Task: find the pressure at which the volume per atom of MnHgPb2O4 (P4/mmm) reaches 15.500 Å³, within 0.100 Å³. Each trial is a PBE calculation in VASP. The settings that can be run are 0, 2.5, 5 and 7.5 GPa, and nothing in between.

The first run, at 5 GPa, gives 15.979 Å³. So far the result is too high, and it is known that pressure lowers the volume per atom. The search therefore continues with 7.5 GPa and obtains 15.464 Å³.

Since this is within the tolerance, no further runs are needed. In total the search took two runs. Exactly 15.500 Å³ corresponds, by interpolation between the runs, to about 7.33 GPa.